# Effect of biaxial strain in its plane on the minimum optical phonon frequency of WS2 (single layer)

This section determines, by PBE calculations in GPAW, the biaxial strain in its plane for which the minimum optical phonon frequency of WS2 (single layer) is 289.7 cm⁻¹, within 0.5 cm⁻¹. Runs are restricted to the settings -2, -1, 0, +1 and +2 %.

Starting at +2 %, the calculation gives 281.1 cm⁻¹.

The value from the first run was too low, and that run already used an extreme setting. So the search can only go one way. 0 % comes next and gives 287.1 cm⁻¹.

Drawing a straight line through the two latest results gives about -0.9 % for the target. The run is made at -1 %, the nearest available setting, and yields 289.6 cm⁻¹.

This result lies within the tolerance, and the search ended.